## Finding the share of Lu replaced by La that gives CsLuS2 (R-3m) a chosen band gap

For CsLuS2 (R-3m), what share of Lu replaced by La gives a band gap of 2.399 eV within 0.010 eV? Calculations with PBE+D3(BJ), done in CP2K, will tell us. Before these calculations, the structures had been relaxed with another method, PBEsol. Keep in mind that the search is limited to the settings 0, 33.3, 66.7 and 100 %, because runs can only be carried out at these.

We begin at 33.3 % and obtain 2.234 eV. That is lower than we want. One run alone does not show which way the setting should change, so a second run follows at 100 %, giving 2.398 eV. This meets the target within the tolerance, and the search stops here. All together, two runs were made.